**Volume per atom of Zr2HfTiO8 (Pmm2) as a function of pressure**

The aim is the pressure at which Zr2HfTiO8 (Pmm2) has a volume per atom of 10.409 Å³, within 0.030 Å³. Runs with SevenNet-l3i5+D3(BJ) in SevenNet 0.13.0 are used to find it. The available settings are limited to 0, 2.5, 5 and 10 GPa.

The search starts at 0 GPa, which gives 11.014 Å³. It is known that pressure lowers the volume per atom. The value so far being too high, 2.5 GPa was chosen next and gave 10.825 Å³. A linear estimate points to roughly 8.0 GPa, so the next run is at the nearest setting, 10 GPa. It gives 10.395 Å³. The value is close enough to the target, so no further run is needed. The search took three runs.